Finding a target density of states near the Fermi level within films that contain cobalt

The question is which of 10 films that contain cobalt reaches a density of states near the Fermi level of 0.8 states/eV per atom, within 0.1 states/eV per atom. I compute the candidates one by one with PBE in SIESTA 5.4.2.

Earlier calculations provide the mean nearest-neighbour distance for each candidate, as follows.

```
candidate        crystal structure                     film  mean nearest-neighbour distance (Å)
HfCoNiSi2(100)               I-4m2                    3.7 Å                                 2.28
TiTaCoRu(110)                    –   9 Å, Co at the surface                                 2.57
Hf2CoNiSi2(110)                  –   8 Å, Ni at the surface                                 2.40
CoNiSi4(100)                  C2/m                   12.3 Å                                 2.31
CrCo(110)                        –   9 Å, Cr at the surface                                 2.42
Co2Ni2Cu(001)                    –  12 Å, Co at the surface                                 2.43
AlCo2Ru(110)                     –   8 Å, Ru at the surface                                 2.45
CoNi2Si3(001)                    –   8 Å, Co at the surface                                 2.28
AlCo2Ni(100)                I4/mmm                    5.3 Å                                 2.47
CoNiSiGe(001)                 P2_1                    9.2 Å                                 2.35
```

My choice was guided by earlier results for films that contain cobalt. In these, a larger mean nearest-neighbour distance mostly comes with a higher density of states near the Fermi level.

I start with CoNiSiGe(001), whose density of states near the Fermi level comes out at 0.5 states/eV per atom. To bring the value up, I pick Co2Ni2Cu(001), with a larger mean nearest-neighbour distance (2.43 Å), and get 1.2 states/eV per atom. The last two results, joined by a straight line, suggest a mean nearest-neighbour distance of about 2.38 Å. I take Hf2CoNiSi2(110) (2.40 Å) as the nearest candidate left and get 0.8 states/eV per atom. This is the crystal I was looking for.